Which of 15 crystals that contain aluminium has a formation energy of −1.53 eV/atom, within 0.06 eV/atom? This is found by calculations with PET-OMAD-S in UPET, one candidate at a time. The mean atomic mass is already known for each candidate. It is listed below.

```
candidate,mean atomic mass (u)
La6AlInN2 (Fm-3m),100
AlB4Sb3As2 (Imm2),59
Y2AlN3 (P-3m1),41
AlAg6Sb (Pmm2),99
AlIn2SbP2 (I-4m2),73
AlInAsP (Cm),62
Ti2Al5W (P4/mmm),52
ScAlN2 (R3m),25
AlRu3 (Pm-3n),83
Al6Sb4AsN (P3m1),61
KNaAl2Ge2 (P4mm),44
Al3Ga3In2As6N2 (C2),62
Al3As2P (P3m1),44
Al3Ga2In2P7 (I-4m2),48
Al2GaAsP2 (P3m1),43
```

For crystals that contain aluminium, earlier results indicate that mean atomic mass and formation energy mostly rise together. The candidates are chosen with this in mind.

The first candidate is Al6Sb4AsN. Its formation energy comes out as −0.08 eV/atom.

Too high a value is found. Next comes ScAlN2, whose mean atomic mass is lower, at 25 u. The result is −1.50 eV/atom.

This crystal meets the requirement. The search is finished after two runs.